This memo tracks a search: for C (R-3m), what biaxial strain in the (0001) plane brings the density to 2.362 g/cm³ within 0.010 g/cm³? Each run uses rev-vdW-DF2 in VASP. For this study, runs are limited to -2, -1, 0, +1 and +2 %, with nothing in between.

At 0 %, the first result is 2.279 g/cm³. So far the result is too low. We know that stretching a crystal usually lowers its density, so that points to -1 % as the next setting. It gives 2.330 g/cm³. From the last two runs, a linear estimate lands at about -1.6 %. The closest setting we can use is -2 %. Result: 2.383 g/cm³. This one does not converge on a setting. The target, 2.362 g/cm³, lies between what -2 % and -1 % give, and both are outside the tolerance. -2 % comes closest with 2.383 g/cm³. Linear interpolation suggests about -1.6 % would hit it.